Adjusting the biaxial strain in the (11-20) plane to obtain a given volume per atom in Mg2Zn3CdSe6 (P3m1)

The aim here is to find the biaxial strain in the (11-20) plane that gives Mg2Zn3CdSe6 (P3m1) a volume per atom of 24.757 Å³ within 0.020 Å³. All calculations were done with PBEsol in GPAW. Only -1, -0.5, 0, +0.5 and +1 % can be used as settings.

I started at 0 %, which gives 24.501 Å³.

I found the value to be too low. As stretching a crystal usually gives it more volume, the next setting to try was +1 %, and it gave 24.758 Å³. This falls within the tolerance, which ends the search after two runs.